## Selection from crystals of two elements by mean nearest-neighbour distance

The search covers 10 crystals of two elements, with a target mean nearest-neighbour distance of 2.7389 Å and a tolerance of 0.0060 Å. Calculations are made with PBE in Quantum ESPRESSO, one candidate at a time. The following table gives the mean atomic mass of each candidate, known in advance.

| candidate | mean atomic mass (u) |
|---|---|
| TaW (Cmmm) | 182.39 |
| LiH (P6_3/mmc) | 3.97 |
| Nb3Ge (Pm-3n) | 87.84 |
| CaCu5 (F-43m) | 59.63 |
| WMo2 (P-3m1) | 125.25 |
| TiSn (P-3m1) | 83.29 |
| Nb3In (Pm-3n) | 98.38 |
| Au2Pd (Cmcm) | 166.79 |
| TiAl (CsCl type) | 37.42 |
| MnPt (CsCl type) | 125.01 |

The choice is guided by a trend seen in earlier results for crystals of two elements: the mean atomic mass and the mean nearest-neighbour distance mostly rise together.

The search starts with LiH, for which 1.8797 Å is obtained.

Since the value is too low, Au2Pd is calculated next for its higher mean atomic mass of 166.79 u. The result is 2.8659 Å.

A straight line through the last two results puts the target at a mean atomic mass of about 145.82 u. WMo2 comes nearest among those left (125.25 u) and gives 2.7406 Å.

With three runs made in total, this crystal is identified as the one sought.